**Finding the biaxial strain in the (0001) plane that sets the band gap of SiO2 (P3_221)**

Here the biaxial strain in the (0001) plane is varied until the band gap of SiO2 (P3_221) lies within 0.010 eV of 6.402 eV. Every run uses r2SCAN+D4 and the program VASP. We are restricted to the settings 0, +1.2, +2.4 and +3.6 %, since runs are possible at these and at no others.

Starting at +1.2 %, the result is 6.575 eV. We are above the target, but with only one point we cannot say which way to move. A run at +2.4 % gives 6.491 eV. Drawing a straight line through the two most recent results, we expect the target near +3.7 %. We therefore run at +3.6 %, the closest setting to hand, and obtain 6.406 eV. That result is close enough to the target of 6.402 eV, and the search ends after three runs.